Which of 10 crystals of space group P-6m2 that contain boron has a density of 5.26 g/cm³, within 0.10 g/cm³? Candidates were calculated one at a time with r2SCAN in VASP. The candidates, with their mean atomic mass as already known:

| candidate | mean atomic mass (u) |
|---|---|
| GaBC | 30.8 |
| VBC | 24.6 |
| Ag4B3C | 59.5 |
| ZnBC | 29.4 |
| ZrBeB | 37.0 |
| Cd3Ge3B2C2 | 60.1 |
| InBC | 45.9 |
| CrBC | 24.9 |
| AlBC | 16.6 |
| Ag2BC | 59.6 |

Among crystals of space group P-6m2 that contain boron, earlier results had shown that the density was mostly higher where the mean atomic mass was higher. The candidates were picked with this in mind.

1. InBC came first and gave a density of 6.19 g/cm³.
2. Being too high, the result pointed to a lower mean atomic mass. ZrBeB (37.0 u) was calculated next and gave 5.23 g/cm³.

Its result matched 5.26 g/cm³ within the tolerance, which made it the crystal looked for.